The question for Co2Si (Pnma) is at which thickness of a film with (001) faces its net spin moment per atom reaches 0.264 μB, within 0.010 μB. We are answering it with PBEsol calculations in GPAW. The available settings are 3.5, 7, 10.5 and 13.9 Å, and nothing in between can be run.

First up is the run at 10.5 Å, which gives 0.293 μB.

Since the value is too high and one run can't show the direction, we checked 7 Å as well, which gives 0.429 μB.

Wrong direction. Switching to the other side, at 13.9 Å, we get 0.263 μB.

That is within the tolerance, so the search ends here after three runs.